Search among crystals of space group Amm2 that contain phosphorus for a specified density

For a set of 12 crystals of space group Amm2 that contain phosphorus, a candidate with a density of 3.3 g/cm³, within 0.1 g/cm³, was sought. The calculations were performed with CP2K 2026.2 and LDA, one candidate at a time. The candidates are listed below together with their known mean atomic mass.

```
candidate,mean atomic mass (u)
Al2Ga2Sb3P,74
Al2In2As3P,67
GaB5P3N3,22
AlB3P4,23
Ga2In2Sb3P,96
InB5P3N3,25
Al2In2BiP3,73
Ga2In2AsP3,67
AlB5P6,22
AlB5P3N3,18
Al4As3P,45
Al8As5P3,43
```

Earlier results for crystals of space group Amm2 that contain phosphorus show that those with a higher mean atomic mass mostly have a higher density. This trend was used to guide the choice of candidates. For Ga2In2Sb3P, the first candidate, the density was calculated as 5.6 g/cm³. As the value was too high, Al8As5P3 was taken next because of its lower mean atomic mass of 43 u. A value of 3.3 g/cm³ was obtained. This crystal matches the target of 3.3 g/cm³ within the tolerance and was accordingly taken as the result of the search.